Goal for ZnGeSn2O4 (Cm): find the biaxial strain in the (100) plane that gives a strain normal to the plane of -0.20 %, to within 0.03 %. Runs are done in Quantum ESPRESSO 7.5 at the PBE level. Calculations are limited to -2.4, -1.2, +1.2 and +2.4 %.

First run at +1.2 %: -0.12 %.

A crystal that is stretched in a plane usually gets thinner across it. With the value too high, that points to +2.4 % as the next setting. Result: -0.20 %. Close enough to -0.20 %. Stopped after two runs.